Target: a band gap of 1.343 eV for K4ZnAs2 (R-3m), within 0.010 eV. Calculations with HSE06@PBE in GPAW 26.7.0 search over pressure. All crystal structures had first been relaxed with r2SCAN. Available settings for runs: 0, 0.5, 1 and 1.5 GPa, and none in between.

Starting at 1.5 GPa gives 1.532 eV. The first run used the extreme setting and gave a value that is too high, so only settings on one side remain. The next is 0.5 GPa, which gives 1.410 eV. A linear estimate from the last two runs puts the target near -0.05 GPa. The closest setting, 0 GPa, yields 1.340 eV. That meets the target of 1.343 eV within tolerance. The search stops here, after three runs.

Run log, in the order the calculations were made:

```
pressure (GPa)  band gap (eV)
1.5                     1.532
0.5                     1.410
0                       1.340
```